# Locating the biaxial strain in the (110) plane at which Cu2ZnSnS4 (I-4) attains a given volume per atom

We sought the biaxial strain in the (110) plane at which the volume per atom of Cu2ZnSnS4 (I-4) reaches 20.874 Å³ to within 0.040 Å³, using PET-OMat-S calculations in UPET 0.3.1. Runs are available at 0, +0.8, +1.6 and +2.4 % and at no other settings.

The first calculation, at 0 %, gave 20.339 Å³. The value obtained so far was too low. Since stretching a crystal usually gives it more volume, the next run used +0.8 %, which gave 20.542 Å³. A linear estimate based on the last two runs places the target near +2.11 %. We therefore calculated at +2.4 %, the closest available setting, and obtained 20.958 Å³. With the target bracketed by the runs at +0.8 % and +2.4 %, the next point was taken at +1.6 %, giving 20.747 Å³. No setting met the tolerance. The target of 20.874 Å³ lies between the results for +1.6 % and +2.4 %, which are neighbouring settings, but neither result is close enough. The nearer of the two is +2.4 %, with 20.958 Å³, and linear interpolation between them places the target at about +2.08 %.